For MgZn2O3 (P3m1), we look for the biaxial strain in the (0001) plane that gives a mean nearest-neighbour distance of 1.9521 Å within 0.0010 Å. The mean nearest-neighbour distance is calculated with PBEsol, using the unnamed code. Runs can be done at -3, -2, -1 and 0 %, and at no other setting.

We start at 0 %. The result is 1.9702 Å.

The next run uses −2 % and gives 1.9561 Å. This choice follows from two facts: the value so far is too high, and stretching a crystal usually moves its atoms apart.

A straight line through the last two runs reaches the target at about −2.6 %. The nearest available setting is −3 %, and it gives 1.9494 Å.

The target of 1.9521 Å lies between the results of −3 % and −2 %. These two settings are neighbours, so there is nothing left to try between them, and neither result is within the tolerance. The closer result belongs to −3 %, at 1.9494 Å. By linear interpolation, the target would be reached at about −2.6 %.